Problem: determine the biaxial strain in the (100) plane that gives Ba3ZrTi2O9 (Cmm2) a minimum direct gap of 2.326 eV ± 0.006 eV. Method: PBEsol, as run in SIESTA. The structures were not relaxed with the method used here but were obtained earlier with r2SCAN. Calculations are available only at the following settings: -0.8, 0, +0.8 and +1.6 %.

A first calculation at -0.8 % gives 2.359 eV. An extreme setting was used first, and the value it produced is above the target. Because no setting lies further out, the search proceeds inward to +0.8 %, which gives 2.311 eV. A straight line through the last two runs reaches the target at about +0.30 %. The nearest available setting is 0 %, which gives 2.339 eV. Results for the neighbouring settings 0 % and +0.8 % enclose the target of 2.326 eV, but no available setting lies within the tolerance. The best result is that of 0 %: 2.339 eV. A linear estimate places the target at about +0.37 %.